Which of 14 crystals of two elements has a minimum direct gap of 7.8 eV, within 0.2 eV? We calculated the minimum direct gap for one candidate at a time with r2SCAN in VASP. Before the calculations, the structures were relaxed using PBE.

The candidates with their known mean atomic mass:

| candidate | mean atomic mass (u) |
|---|---|
| CO2 (C2/c) | 15 |
| MgO (rock salt) | 20 |
| Si5Ge3 (Pm) | 45 |
| GeO2 (C2/c) | 35 |
| BeTe (wurtzite) | 68 |
| WSe3 (P4/ncc) | 105 |
| TiO2 (P3_221) | 27 |
| Si3N4 (P31c) | 20 |
| NaCl (rock salt) | 29 |
| Al2O3 (Ia-3) | 20 |
| GaAs (zinc blende) | 72 |
| HfO2 (rutile) | 70 |
| Si2Sn (P3m1) | 58 |
| Si4Ge (Imma) | 37 |

Going by earlier results for crystals of two elements, candidates with a higher mean atomic mass should mostly have a smaller minimum direct gap, so the choice is made on that basis.

First up is Al2O3: its minimum direct gap comes out at 6.0 eV. The value is too low, so the next candidate, CO2, has a lower mean atomic mass (15 u). It yields 7.7 eV. That identifies the crystal sought, and no further candidates are needed.